This search covered 13 crystals of three elements and sought an effective electron mass of 0.20 mₑ, within 0.03 mₑ. Each candidate was calculated individually with optB88-vdW using VASP.

For each candidate, the minimum direct gap had been obtained in earlier calculations. These values are shown below.

<table>
<tr><th>candidate</th><th>structure</th><th>minimum direct gap (eV)</th></tr>
<tr><td>AlB2N3</td><td>Cmc2_1</td><td>4.679</td></tr>
<tr><td>Ga2CdO4</td><td>spinel</td><td>1.755</td></tr>
<tr><td>Mg4TeSe3</td><td>P-43m</td><td>2.128</td></tr>
<tr><td>AlSiTe</td><td>R-3m</td><td>1.142</td></tr>
<tr><td>InBN2</td><td>R3m</td><td>0.812</td></tr>
<tr><td>In2CdO4</td><td>spinel</td><td>0.994</td></tr>
<tr><td>SnPBr</td><td>P3m1</td><td>1.002</td></tr>
<tr><td>ScInN2</td><td>R-3m</td><td>2.362</td></tr>
<tr><td>Zn4TeSe3</td><td>P-43m</td><td>0.863</td></tr>
<tr><td>HfPtSi</td><td>half-Heusler</td><td>2.095</td></tr>
<tr><td>KAuBr2</td><td>P-3m1</td><td>1.030</td></tr>
<tr><td>LiPN2</td><td>I-42d</td><td>4.752</td></tr>
<tr><td>HfPbO3</td><td>cubic perovskite</td><td>2.518</td></tr>
</table>

For crystals of three elements, earlier results indicated that the effective electron mass was mostly larger when the minimum direct gap was larger. The choice of candidates followed this trend.

For AlB2N3, calculated first, the effective electron mass came out as 0.91 mₑ. This result was too high, so a crystal with a smaller minimum direct gap was taken next: Ga2CdO4, with 1.755 eV, gave 0.19 mₑ. This crystal was therefore identified as the one sought, and the search ended after two runs.